# Screening crystals that contain tantalum for a specified density

Of 10 crystals that contain tantalum, which reaches a density of 8.23 g/cm³, within 0.30 g/cm³? Calculations with HSE06 in the unnamed plane-wave code answer this, one candidate at a time.

The following table gives the known mean atomic mass of each candidate.

```
candidate          mean atomic mass (u)
Ta3Co2Cu (P4/mmm)                 120.7
TaWGe (P4/nmm)                    145.8
TaV3O10 (P1)                       35.3
Ta3VCN3 (P3m1)                     81.0
HfTaSi (Fmmm)                     129.2
Ti2TaC3 (Immm)                     52.1
Lu2TaN3O (Immm)                    84.1
Ti2TaSi2 (P4/mbm)                  66.6
La2TaN3O (Immm)                    73.8
ScHfTaO6 (P4_2nm)                  55.6
```

Among crystals that contain tantalum, those with a higher mean atomic mass have mostly had a higher density in earlier results, and the search uses this.

For HfTaSi, the first candidate, the density is 12.54 g/cm³. This is too high, so the next candidate has a lower mean atomic mass: Ta3VCN3, with 81.0 u. It gives 13.06 g/cm³. The rule of thumb fails for Ta3VCN3, whose result lies further from the target. The mean atomic mass is not the only factor. Since the value lies above the target, we turn to TaV3O10, whose mean atomic mass is lower at 35.3 u. It gives 5.42 g/cm³. Drawing a straight line through the two most recent results points to a mean atomic mass of roughly 52.1 u. Among the candidates left, Ti2TaC3 lies closest, at 52.1 u, and its calculation returned 8.37 g/cm³. This meets the target within the tolerance, so the search ends here with this crystal.